# Screening of crystals that contain bismuth for a target value of band gap

For 10 crystals that contain bismuth, the task is to find one whose band gap equals 1.495 eV within 0.200 eV, by calculating the band gap of single candidates in VASP with HSEsol. All structures were relaxed beforehand with PBEsol, and these geometries were kept for the present calculations.

The mean atomic mass of each candidate is already known and is listed below.

```
candidate,structure,mean atomic mass (u)
Cd2BiBr,P3m1,128.4
Ba2YBiO6,P4/mmm,66.9
ZnSnBi2O6,R3,69.8
KCaBi,P4/nmm,96.1
AlFeBi2O6,R-3,59.7
NaBiS2,R-3m,74.0
AgBiSe2,R-3m,118.7
NaTi2BiO6,C2/m,42.4
Sc2TiBiO6,R3,44.3
La2Bi,I4/mmm,162.3
```

Among crystals that contain bismuth, a higher mean atomic mass has mostly been found together with a smaller band gap in earlier results, and the search is guided accordingly. A first calculation for NaBiS2 gave a band gap of 2.066 eV. To bring the value down, the search moved to a higher mean atomic mass: KCaBi, with 96.1 u, gave 1.441 eV. This crystal reproduces 1.495 eV within the tolerance and is therefore the one that was looked for.